### Ga2CuAgSe4 (I-4): setting the lattice parameter a by pressure

Using UPET 0.3.1 with PET-OMAD-S, we look for the pressure at which the lattice parameter a of Ga2CuAgSe4 (I-4) comes to 5.6886 Å, to within 0.0070 Å. At settings other than 0, 1.5, 3 and 6 GPa, no runs can be done.

Starting at 0 GPa yields 5.7289 Å. Next is 3 GPa, chosen because pressure usually shortens the lattice parameters and the value so far is too high. It gives 5.6523 Å. Following a straight line through the last two runs leads to about 1.6 GPa. At 1.5 GPa, nearest to that, the result is 5.6880 Å. This falls within the tolerance, so the search for 5.6886 Å ends with three runs.